### Setting the volume per atom of MgZnO2 (P3m1) by varying the strain along [11-20] under uniaxial stress

The task is to find the strain along [11-20] under uniaxial stress at which MgZnO2 (P3m1) has a volume per atom of 11.805 Å³, to within 0.004 Å³. Each run uses PET-OMAD-S in UPET 0.3.1. Runs can only be done at -2.4, -1.6, -0.8 and 0 %. Nothing in between is available.

The first run, at 0 %, gives 11.861 Å³. We know that stretching a crystal usually gives it more volume. With the value so far too high, the next setting to try is −1.6 %. It gives 11.806 Å³. The target of 11.805 Å³ is met within the tolerance, and the search finishes after two runs.